## Strain along [11-20] under uniaxial stress as a control parameter for the volume per atom of PtSe2 (CdI2 type)

The target is a volume per atom of 20.977 Å³ for PtSe2 (CdI2 type), within 0.004 Å³. The corresponding strain along [11-20] under uniaxial stress is located by a sequence of r2SCAN+D3(BJ) calculations in VASP. Runs can be performed at -1, -0.5, 0, +0.5 and +1 % and at no other settings.

Starting at 0 %, the calculation returns 20.937 Å³.

This is below the target. To establish which way the value changes, a second run is made at −1 %, with the result 20.975 Å³.

The result is within the tolerance, so the search is complete after two runs.